Among 15 crystals of space group Imm2, we look for one with an effective hole mass of 0.525 mₑ ± 0.040 mₑ. Candidates are calculated one by one with PBE in CP2K 2026.2. The band gap of every candidate is known from earlier calculations and listed below.

| candidate | band gap (eV) |
|---|---|
| Zn7Te2Se2S3 | 0.80 |
| Hf2TiSnPb4O12 | 2.31 |
| ScTa2FeO8 | 0.86 |
| Ge3SnSe2S2 | 0.42 |
| Sc2GeSe3S | 0.47 |
| AlGa2As2P | 1.00 |
| AlGaInN3 | 1.04 |
| AlGaInP3 | 1.34 |
| AlIn2AsP2 | 0.82 |
| ZrHfTi2Pb4O12 | 2.26 |
| Al4GaAs5 | 1.37 |
| YAlGaN3 | 1.36 |
| TiAl2PbO6 | 1.28 |
| Sc2GeSeS3 | 0.49 |
| Si3Ge2O10 | 4.32 |

Among crystals of space group Imm2, a larger band gap has mostly gone with a larger effective hole mass in earlier results, and the search uses this.

Si3Ge2O10 is calculated first and gives 1.999 mₑ. To bring the value down, the next choice has a smaller band gap: Al4GaAs5, with 1.37 eV, giving 0.191 mₑ. The last two results, joined by a straight line, point to a band gap of roughly 1.91 eV. Among those left, ZrHfTi2Pb4O12 is closest at 2.26 eV, and its result is 0.564 mₑ. The result meets the target, so this crystal ends the search.